Finding the strain along [001] under uniaxial stress at which PbTiO3 (P4mm) reaches a wanted minimum direct gap

At which strain along [001] under uniaxial stress does the minimum direct gap of PbTiO3 (P4mm) reach 2.18 eV, within 0.01 eV? We answer this with PBEsol calculations in VASP 6.6.1. Runs can be performed at -1, -0.5, 0, +0.5 and +1 %, but not at any intermediate setting.

The first calculation, at +1 %, yields 2.28 eV.

A value that is too high at an end setting leaves only one direction open. Moving that way, we try 0 % next and find 2.18 eV. This is within the tolerance, so the search ends here after two runs.